**Share of Ag replaced by In as a control on the lattice parameter a of YAg (CsCl type)**

This search targets a lattice parameter a of 3.6713 Å, within 0.0060 Å, for YAg (CsCl type). The variable is the share of Ag replaced by In, and PET-OMAD-S calculations in UPET supply each value. Only the settings 0, 33.3, 66.7 and 100 % enter the calculations, so the answer must come from among them.

We begin at 100 % and obtain 3.7052 Å.
With the first run at the edge of the range and its value too high, every remaining candidate lies on one side. The search turns to 33.3 % and obtains 3.6274 Å.
A straight line through the last two runs reaches the target at about 71 %. The nearest available setting is 66.7 %, and it gives 3.6738 Å.
The value now falls within the tolerance, which ends the search after three runs.